The question was what pressure brings the minimum direct gap of LiH (rock salt) to 4.396 eV, give or take 0.020 eV. I searched for the answer with G0W0@LDA in ABINIT. All structures had been relaxed with PBEsol first, and I used them as they were. Of all the settings, only 0, 5, 10 and 20 GPa are open to me for runs.

My first run, at 20 GPa, gave 4.165 eV.

The value from my first run was too low, and that run had used the last setting available in that direction. That left one side only, so I tried 10 GPa and got 4.396 eV. That does it: 10 GPa, with a value of 4.396 eV, found in two runs.